The task is to identify, among 12 crystals of space group Pm, a crystal whose minimum direct gap equals 0.9 eV within 0.1 eV. Calculations are performed with PBEsol in Quantum ESPRESSO 7.5 for one candidate at a time.

Values of the formation energy from earlier calculations are available for all candidates and are listed below.

```
candidate     formation energy (eV/atom)
Al3GaAs3P                        -0.4335
Al2GaBN4                         -1.0345
CsNaH2O2                         -1.2925
Si3Sn3N8                         -0.4143
Sr2TeSeO6                        -1.9423
MgZn3O4                          -1.7759
AlGaIn2P4                        -0.3348
Al2GaBiO6                        -2.1864
Si4GeSnN8                        -0.7620
Na5In3O4                         -1.0321
AlGa2InAs2P2                     -0.3244
ScAl3Ga4N8                       -1.0476
```

Earlier results for crystals of space group Pm show that those with a higher formation energy mostly have a smaller minimum direct gap, and this guides the choice of the next candidate.

The calculation for Si4GeSnN8, the first candidate, yields 2.8 eV. Since the result lies above the target, we turn to a crystal with a higher formation energy, namely AlGa2InAs2P2 at -0.3244 eV/atom. It gives 0.9 eV. Since the value falls inside the tolerance, the search ends here with this crystal as the one sought.